The question was which of 14 crystals that contain gallium came to a band gap of 2.453 eV, within 0.200 eV. Candidates were calculated one after the other with AK13 in VASP. Geometry: relaxed with r2SCAN prior to the calculations recorded here.

The table gives the known mean atomic mass of every candidate.

| candidate | mean atomic mass (u) |
|---|---|
| SrAlGaGe2O8 (P3) | 35.2 |
| AlGaIn2N4 (R3m) | 47.8 |
| Ga3B2P5 (R3m) | 38.6 |
| AlGaIn2P4 (R3m) | 56.3 |
| Ga3AlAs4 (P3m1) | 67.0 |
| Ga2S3 (Cc) | 47.1 |
| AlGa3Sb4 (P3m1) | 90.4 |
| GaInN2 (Cm) | 53.1 |
| SrGa2Ge2O8 (P-3) | 38.5 |
| AlGa3P4 (P3m1) | 45.0 |
| ScAl2GaN4 (P2/m) | 28.1 |
| AlGa3InN5 (R3m) | 42.1 |
| GaN (wurtzite) | 41.9 |
| Ga2SbAs2P (Imm2) | 73.7 |

Guide for the choice: in earlier results for crystals that contain gallium, those with a higher mean atomic mass mostly had a smaller band gap.

The search began with AlGaIn2P4. Result: 1.824 eV.

The last result was below the target. Next was AlGaIn2N4, chosen for its lower mean atomic mass of 47.8 u, and it gave 1.186 eV.

The result for AlGaIn2N4 moved away from the target, against the rule of thumb, so the mean atomic mass was not all that counted. The search went on. Result too low. Moved to a lower mean atomic mass with SrAlGaGe2O8 (35.2 u): 5.253 eV.

A linear estimate gave a mean atomic mass of about 43.9 u for the target. Among the remaining crystals, AlGa3P4 (45.0 u) came nearest. It gave 2.438 eV.

Its result lay within the tolerance, so this was the crystal looked for. The search ended after four runs.